Finding the share of Ag replaced by Pd that gives Ag (fcc) a chosen lattice parameter a

Task: find the share of Ag replaced by Pd that gives Ag (fcc) a lattice parameter a of 4.098 Å, within 0.001 Å. The answer comes from r2SCAN calculations done in the unnamed code. The search is limited to the settings 0, 3.7, 6.25 and 12.5 %, since runs are possible there and nowhere else.

At 12.5 %, the first value is 4.075 Å. An end setting was tried first, and the value it gave lies below the target. The remaining candidates are therefore all on one side. 3.7 % is next and yields 4.098 Å. This is within the tolerance, and the search ends after two runs.